# Matching a target elastic constant C13 within crystals that contain phosphorus

Which of 8 crystals that contain phosphorus has an elastic constant C13 of 41.6 GPa, within 3.0 GPa? You calculate the elastic constant C13 for one candidate at a time with PBEsol in VASP. Previous calculations supply the mean nearest-neighbour distance of all candidates, listed below.

```
candidate   structure  mean nearest-neighbour distance (Å)
ScAlP2           P3m1                               2.4118
Al2GaIn3P6       P3m1                               2.4253
CuGeP2          I-42d                               2.2603
ZnBeGeSnP4        I-4                               2.2695
Ni2AsP          P-6m2                               2.3522
CsMg4P3        P4/mmm                               2.7101
Li2TaPO6           R3                               1.7906
In4SbP3         I-42m                               2.5810
```

Past results for crystals that contain phosphorus guide the search. In these crystals a larger mean nearest-neighbour distance mostly means a lower elastic constant C13.

The first candidate is CsMg4P3, and its elastic constant C13 comes out as 11.4 GPa. Too low, so you choose Al2GaIn3P6, whose mean nearest-neighbour distance is smaller at 2.4253 Å. The calculation gives 41.6 GPa. That matches the target of 41.6 GPa, and the search ends after two runs.